Which of these 12 crystals of space group Cm has a bulk modulus of 58.14 GPa, within 5.00 GPa? The bulk modulus is calculated with SevenNet-l3i5 in SevenNet 0.13.0, one candidate at a time.

Earlier calculations already give the volume per atom for every candidate, as listed here.

```
candidate    volume per atom (Å³)
Cd6Te3Se2S                  32.36
Al2In4As5P                  27.04
Zn3CuO4                     12.30
Ca2Ir2SO5                   12.66
ZnHgS2                      23.48
ZrTa3Si8                    15.46
ZrHfPb2O6                   14.96
Hf6Co3NiSi6                 15.23
Al5CuPt                     15.29
Al3In5P4N4                  18.56
Hf2MnAs2                    17.59
Al4As3P                     22.73
```

Among crystals of space group Cm, a larger volume per atom has mostly gone with a lower bulk modulus in earlier results. That is a useful guide for picking the next candidate.

First up is Hf2MnAs2, with a result of 85.99 GPa. Too high. Moving to a larger volume per atom, the next choice is Al4As3P (22.73 Å³), which yields 71.41 GPa. A straight line through the last two results puts the target at a volume per atom of about 27.41 Å³. Of the candidates left, Al2In4As5P comes nearest, at 27.04 Å³, and gives 56.13 GPa. That is close enough to 58.14 GPa, which makes this the crystal the search was after.